Strain along [11-20] under uniaxial stress and the density of FeSbSe3 (R3c)

This section determines the strain along [11-20] under uniaxial stress at which the density of FeSbSe3 (R3c) reaches 6.449 g/cm³, within 0.004 g/cm³. The question is answered by calculations with SevenNet-0 in SevenNet. Results can be obtained at -1.6, -0.8, 0, +0.8 and +1.6 %, and at no other settings.

The first run, at +1.6 %, gives 6.429 g/cm³. The result so far is too low. The relation that stretching a crystal usually lowers its density determines the side on which the search continues, and the calculation at 0 % yields 6.473 g/cm³. A straight line fitted to the last two values meets the target at approximately +0.87 %. The run at +0.8 %, the setting closest to this estimate, returns 6.450 g/cm³. This value lies within the tolerance, and the search concludes.